## Determination of the biaxial strain in the (001) plane at which LuScSi2O7 (C2) attains a target band gap

For LuScSi2O7 (C2), the biaxial strain in the (001) plane giving a band gap of 4.632 eV, with a tolerance of 0.010 eV, was searched for. The calculations were carried out at the vdW-DF-cx level using SIESTA 5.4.2. Prior to these calculations, the structures were relaxed with PBEsol. Only the settings -3, -1.5, 0, +1.5 and +3 % can be used for the runs.

The starting point was 0 %, for which 4.697 eV was found. With the value above the target and only one run available, a second point was required. At +3 %, 4.480 eV was obtained. A linear estimate from the two most recent runs gives about +0.9 %. Since +1.5 % is the nearest available setting, it was used. The result was 4.625 eV. The target of 4.632 eV is thus met within the tolerance, and the search is ended after three runs.